Goal: find which of 9 crystals of space group P-6m2 has a maximum zone-centre phonon frequency without LO shift of 690.32 cm⁻¹, within 20.00 cm⁻¹. We calculate the maximum zone-centre phonon frequency without LO shift one candidate at a time with PBEsol in the unnamed plane-wave code.

The table below gives the bulk modulus of each candidate, taken from earlier calculations.

```
candidate,bulk modulus (GPa)
TaWCN,369.2
NiAg3,136.3
HfTaAlC,176.1
Mo2SiC,274.8
TiTaN2,324.2
InCu2Sn,92.4
NbCo6Mo,280.9
In2Ni3Ag,122.2
K2ZnCdAs2,30.9
```

In earlier results for crystals of space group P-6m2, those with a higher bulk modulus mostly showed a higher maximum zone-centre phonon frequency without LO shift. So we lean on the bulk modulus when choosing.

Run 1 is NiAg3, and the maximum zone-centre phonon frequency without LO shift comes out as 230.07 cm⁻¹. That falls short. Trying a higher bulk modulus with TaWCN (369.2 GPa) gives 742.69 cm⁻¹. Linear estimate: a bulk modulus of about 345.4 GPa. The nearest remaining candidate is TiTaN2 at 324.2 GPa, which gives 695.44 cm⁻¹. This is the crystal we were looking for, found after three runs.